Target: a band gap of 0.5 eV, within 0.1 eV. Candidates: 15 crystals of space group I-4. Method: HSE06 in the unnamed plane-wave code, one crystal per run. Before these calculations, all structures had been relaxed with r2SCAN. The mean atomic mass is already known for every candidate and is listed below.

| candidate | mean atomic mass (u) |
|---|---|
| ZnCu2SiSe4 | 67.06 |
| Mg2SiGeN4 | 25.67 |
| Na2BeSnS4 | 37.74 |
| Sc2TaVO8 | 37.48 |
| AlGaAg2S4 | 55.09 |
| CdCu2SiS4 | 49.48 |
| Zn2GeSnAs4 | 77.72 |
| Al2CuAgTe4 | 91.97 |
| ZnCu2PbSe4 | 89.44 |
| ZnCu2GeTe4 | 96.94 |
| YScV2O8 | 30.31 |
| ZrHfTiGeO8 | 43.18 |
| LiGaSnS4 | 46.23 |
| ZnCdGe2P4 | 55.87 |
| Cu2GePbS4 | 66.90 |

Among crystals of space group I-4, a higher mean atomic mass has mostly gone with a smaller band gap in earlier results, and this guides which candidate to try next.

First up is LiGaSnS4, with a calculated band gap of 3.4 eV.

Too high. We move to a crystal with a higher mean atomic mass, namely Al2CuAgTe4 (91.97 u), which gives 2.1 eV.

Since the value is too high, the next choice is ZnCu2GeTe4, whose mean atomic mass of 96.94 u is higher. It yields 0.5 eV.

This crystal meets the target of 0.5 eV within the tolerance, so it is the one we were looking for, found after three runs.